Finding a specified work function among films with (110) faces that contain copper

Aim of this experiment: find, among 10 films with (110) faces that contain copper, one with a work function of 4.11 eV (tolerance 0.04 eV). Method: PBEsol in VASP 6.6.1, one candidate after the other.

For each candidate, the mean nearest-neighbour distance is known from previous calculations, as listed here.

| candidate | crystal structure | film | mean nearest-neighbour distance (Å) |
|---|---|---|---|
| Cu2Au(110) | – | 8 Å, Au at the surface | 2.52 |
| CoNiCu2(110) | Pmmm | 4.1 Å | 2.35 |
| HfCu(110) | CsCl type | 6.8 Å | 2.71 |
| Cu2AgPt(110) | Pmm2 | 4.4 Å | 2.58 |
| CuAgO4(110) | Imma | 4.1 Å | 1.78 |
| LiZr4CuPt2(110) | – | 9 Å, Li at the surface | 2.82 |
| Zn3Ni2Cu(110) | P4/mmm | 7.6 Å | 2.45 |
| In4Cu(110) | Ccce | 11.0 Å | 2.66 |
| AlCo2Cu2(110) | Imm2 | 6.2 Å | 2.42 |
| Li3Al2Ga2Cu(110) | – | 9 Å, Cu at the surface | 2.61 |

For films with (110) faces that contain copper, earlier results indicate that the work function is mostly smaller when the mean nearest-neighbour distance is larger. The next candidate is chosen with this in mind.

The first calculation, for Cu2Au(110), gives 5.06 eV. Too high. The next candidate should have a larger mean nearest-neighbour distance, so we take LiZr4CuPt2(110), whose mean nearest-neighbour distance is 2.82 Å. Result: 3.86 eV. The last two results, on a straight line, point to a mean nearest-neighbour distance of roughly 2.76 Å. Among those left, HfCu(110) is closest (2.71 Å). Result: 4.11 eV. This value matches the target of 4.11 eV, so the crystal is the one sought, and we stop here.